One at a time, 8 crystals of space group Amm2 that contain phosphorus are calculated with PBEsol in Quantum ESPRESSO 7.5 until one gives a shear modulus of 44.87 GPa within 0.80 GPa. The table below lists the mean nearest-neighbour distance of each candidate, known from earlier calculations.

```
candidate   mean nearest-neighbour distance (Å)
HfPN3                                      1.73
Al4P3N                                     2.14
Al4AsP3                                    2.38
TiPN3                                      1.70
GaIn3P4                                    2.45
Al4As3P                                    2.42
ZrPN3                                      1.74
Ga2In2AsP3                                 2.43
```

Guided by earlier results for crystals of space group Amm2 that contain phosphorus, in which a larger mean nearest-neighbour distance mostly accompanies a lower shear modulus, the search picks candidates accordingly.

1. First in line is Al4P3N, with a shear modulus of 49.98 GPa.
2. Since the value is too high, Al4As3P is tried next, having a larger mean nearest-neighbour distance of 2.42 Å. It yields 41.14 GPa.
3. From a straight line through the two latest points, the target lies near a mean nearest-neighbour distance of 2.30 Å. We calculate Al4AsP3, at 2.38 Å, and obtain 44.35 GPa.

With this, the crystal sought is found after three runs.